**Adjusting biaxial strain in the (0001) plane to reach a target density for Zn2AlGa3O8 (R-3m)**

Search over biaxial strain in the (0001) plane for Zn2AlGa3O8 (R-3m): the density should come to 5.73 g/cm³ within 0.01 g/cm³. Calculations: PET-OMat-S+D3(BJ), UPET. The available settings are -0.75, 0, +0.75 and +1.5 %, and no runs can be made at other values.

First run at +0.75 %: 5.61 g/cm³. The last result is too low, and stretching a crystal usually lowers its density. The next run therefore uses −0.75 % and gives 5.73 g/cm³. That lies close enough to the target of 5.73 g/cm³, and the search stops here after two runs.